Our aim was to tune the strain along [001] under uniaxial stress until the volume per atom of ZnCu2GeTe4 (I-42m) came within 0.02 Å³ of 27.14 Å³. All runs were done in the unnamed plane-wave code with r2SCAN. Our choice was restricted to the settings we could actually run, which were -1.5, 0, +1.5 and +3 %.

We started at 0 % and got 27.20 Å³.
Our current value is too high. From physics we expect that stretching a crystal usually gives it more volume. Following that, we chose −1.5 %, and it gave 27.10 Å³.
We could not find a setting that hits 27.14 Å³ within the tolerance. It sits between the results of the neighbouring settings −1.5 % and 0 %. Of these, −1.5 % comes closest with 27.10 Å³. Drawing a straight line between them suggests the target would be reached at about −0.9 %.